For In2AsP (R3m), the question is which biaxial strain in the (0001) plane yields a volume per atom of 27.532 Å³, within 0.090 Å³. The answer is sought through PBE+D3(BJ) calculations performed with CP2K. Only the settings -2.4, -1.2, 0, +1.2 and +2.4 % are accessible to the calculations.

At 0 %, the initial calculation yields 27.281 Å³. At this stage the result is too low. It is known that stretching a crystal usually gives it more volume. The search therefore moves to +2.4 %, where the value is 28.194 Å³. On a linear estimate from the last two runs, about +0.7 % is required. The run at +1.2 %, closest to this, gives 27.729 Å³. The results for the adjacent settings 0 % and +1.2 % enclose the target of 27.532 Å³, yet both lie outside the tolerance. The search thus ends without a match. The better of the two is +1.2 %, at 27.729 Å³. Linear interpolation between the results indicates a crossing at about +0.7 %.